# Selecting from crystals that contain magnesium by band gap

The task is to find a crystal with a band gap of 2.18 eV, within 0.10 eV, among 11 crystals that contain magnesium. The band gap of each candidate is computed separately with PBEsol+D3(BJ) in GPAW. These calculations start from structures relaxed with r2SCAN.

The mean atomic mass is already known for each candidate:

| candidate | mean atomic mass (u) |
|---|---|
| MgS (P4_2/mnm) | 28.18 |
| MgZn2Te3 (Cm) | 89.64 |
| Mg3Zn3Se4S2 (Pmn2_1) | 54.09 |
| Mg2AlGaAu4 (P-3m1) | 116.65 |
| MgZnCu6 (P4/mmm) | 58.87 |
| MgTe (P4_2/mnm) | 75.95 |
| Mg3ZnO4 (P-6m2) | 25.29 |
| Mg4BeSe5 (I-4) | 50.11 |
| MgSiO3 (Cmcm) | 20.08 |
| MgSb2O6 (P-42_1m) | 40.42 |
| Mg2Zn3O5 (Imm2) | 32.47 |

Among crystals that contain magnesium, a higher mean atomic mass mostly goes with a smaller band gap, according to earlier results. The search uses this rule.

The first candidate is MgZn2Te3. Its band gap comes out as 1.24 eV. The result falls short of the target. We therefore choose MgTe, whose mean atomic mass is lower (75.95 u), and obtain 2.17 eV. This is the required crystal. The search took two runs.